We seek the biaxial strain in the (001) plane at which PtS (P4_2/mmc) has a mean nearest-neighbour distance of 2.312 Å, to within 0.001 Å. The mean nearest-neighbour distance is calculated with PBEsol using GPAW. Consider only -0.75, 0, +0.75 and +1.5 %, since runs at any other setting are not possible here.

Start with 0 %. The result is 2.308 Å. With the value too low, the next setting is chosen on the side indicated by the fact that stretching a crystal usually moves its atoms apart. This is +0.75 %, and the result is 2.312 Å. Since this agrees with the target 2.312 Å within the tolerance, the search stops here.